Calculations with PBE+D3, performed with SIESTA, are used to establish at which biaxial strain in the (001) plane the minimum direct gap of Al4AsP3 (Cm) comes to 1.72 eV within 0.01 eV. All calculations were performed on structures that had been relaxed with PBE beforehand. The settings open to calculation are restricted to 0, +1.2, +2.4 and +3.6 %.

The search is begun at 0 %, where 1.75 eV is obtained. The first run was made at the outermost setting available, and the value it gave lies above the target. Only settings on one side therefore remain, and the next run is made at +2.4 %, which gives 1.59 eV. With the target enclosed by the runs at 0 % and +2.4 %, the intermediate setting +1.2 % is chosen next. It gives 1.72 eV. The tolerance is thereby met, and no further runs are needed.